For MoSeS (P-3m1), the strain along [0001] under uniaxial stress is sought at which the density equals 6.008 g/cm³, within 0.020 g/cm³. Calculations with PBE+D3(BJ), carried out in GPAW, provide the answer. Only the settings 0, +1.5, +3 and +4.5 % are accessible to calculation.

The search begins at 0 %, where the value obtained is 6.211 g/cm³.

The value obtained so far is too high. Since stretching a crystal usually lowers its density, the next run is made at +3 %, which gives 6.043 g/cm³.

The last step went in the right direction but not far enough. The next run, at +4.5 %, gives 5.960 g/cm³.

The target of 6.008 g/cm³ lies between the results for the neighbouring settings +3 % and +4.5 %, but neither result is within the tolerance. The closer of the two is +3 %, with 6.043 g/cm³. A straight line between the two results reaches the target at about +3.6 %.